This search asks at which strain along [111] under uniaxial stress the minimum optical phonon frequency of ZnO (zinc blende) reaches 388.2 cm⁻¹, within 0.1 cm⁻¹. PBEsol calculations in VASP 6.6.1 answer it. Runs exist only at the following settings: -3, -1.5, +1.5 and +3 %.

Starting at +3 %, the calculation gives 374.6 cm⁻¹.
A value that is too low at the outermost setting leaves only one direction open. The search therefore tries +1.5 % next and obtains 379.6 cm⁻¹.
A straight line through the last two runs reaches the target at about -1.1 %. The nearest available setting is -1.5 %, which gives 387.9 cm⁻¹.
The direction is right but the step is too small. A run further on, at -3 %, gives 388.2 cm⁻¹.
The result is close enough to the target, and no further run is needed.